Which of 10 crystals of space group P4_2/mmc has a density of 1.812 g/cm³, within 0.090 g/cm³? We calculate the density with PBEsol in VASP 6.6.1, one candidate after another.

The table below lists the known mean atomic mass of every candidate.

| candidate | mean atomic mass (u) |
|---|---|
| NaPbAs | 101.7 |
| LiO | 11.5 |
| NiO | 37.3 |
| MgAuPd2 | 108.5 |
| NiS | 45.4 |
| FeO | 35.9 |
| KSrHfBiO6 | 61.0 |
| AgSnAs | 100.5 |
| PdS | 69.2 |
| NiSe | 68.8 |

Earlier results establish a rule that holds for crystals of space group P4_2/mmc: the mean atomic mass and the density mostly rise together. This rule steers the search. For the first candidate, NiO, the calculation yields 6.460 g/cm³. This is too high, so we turn to a crystal with a lower mean atomic mass: LiO, with 11.5 u, which gives 1.828 g/cm³. The result matches the target within the tolerance, which identifies this crystal as the one sought.